## Formation energy of crystals that contain zinc: selection of a candidate

The aim is to find which of 14 crystals that contain zinc has a formation energy of −0.976 eV/atom, within 0.060 eV/atom. The formation energy is calculated for one candidate at a time with PBE+D3 in CP2K. Earlier calculations provide the mean nearest-neighbour distance for all candidates, as listed below.

| candidate | structure | mean nearest-neighbour distance (Å) |
|---|---|---|
| ZnAl2S4 | I-4 | 2.2745 |
| MgZnSn2O4 | I4mm | 2.0900 |
| ZnPbAsP | P3m1 | 2.5078 |
| Zn3CdHg2O6 | Cm | 2.0631 |
| MgZnO2 | Cmmm | 1.9729 |
| Ca2ZnGe | Fmmm | 3.0121 |
| Zn5SnS6 | P3m1 | 2.3657 |
| ZnCd2SnO4 | P4mm | 2.1697 |
| Zn4Bi2S | P4/mmm | 2.7563 |
| ZnSnSeC | I2_12_12_1 | 2.2278 |
| Zn2Cd2TeS3 | P3m1 | 2.4459 |
| MgZn2Se3 | Immm | 2.6679 |
| ZnGa2S4 | I-4 | 2.3068 |
| Zn3Cd5SeS7 | R3m | 2.4406 |

Among crystals that contain zinc, a larger mean nearest-neighbour distance has mostly gone together with a higher formation energy in earlier results, and the choice was made accordingly. Starting with Ca2ZnGe, the calculated formation energy is −0.463 eV/atom. Too high a value calls for a smaller mean nearest-neighbour distance. The next candidate, Zn4Bi2S with 2.7563 Å, gives 0.202 eV/atom. The rule of thumb fails for Zn4Bi2S, whose result is further from the target. So the mean nearest-neighbour distance is not the only relevant quantity. Since the value is too high, the next candidate should have a smaller mean nearest-neighbour distance. ZnCd2SnO4 (2.1697 Å) is chosen and gives −0.970 eV/atom. The search ends here, as this crystal fits the target. In total, three runs were made.